## Biaxial strain in the (001) plane as a means to set the band gap of TaN (I4_1md)

The target is a band gap of 0.461 eV ± 0.010 eV for TaN (I4_1md). The required biaxial strain in the (001) plane is found from PBE runs in GPAW. All crystal structures had been relaxed with r2SCAN prior to these calculations. Calculations are available only at -2, -1, 0, +1 and +2 %.

At 0 %, the result is 0.578 eV.

A second point is needed, as the value is too high and its trend unknown. At -2 %, it is 0.467 eV.

This is within tolerance, and the search ends.